**ScAuO2 (P6_3/mmc): setting the volume per atom by means of biaxial strain in the (0001) plane**

Calculations with PET-OMat-S in UPET are carried out at several settings of biaxial strain in the (0001) plane in order to determine where the volume per atom of ScAuO2 (P6_3/mmc) reaches 14.511 Å³, within 0.040 Å³. Runs can be carried out at -1.5, 0, +1.5 and +3 % only.

At 0 %, the starting point, the calculation returns 14.196 Å³. At this stage the result is too low. It is known that stretching a crystal usually gives it more volume. The search therefore moves to +3 %, where the calculated value is 14.776 Å³. The straight line through the two latest results crosses the target at about +1.6 %. Accordingly, the next run is made at +1.5 %, the closest available setting. It gives 14.488 Å³. This is sufficiently close to 14.511 Å³, and the search concludes at this point.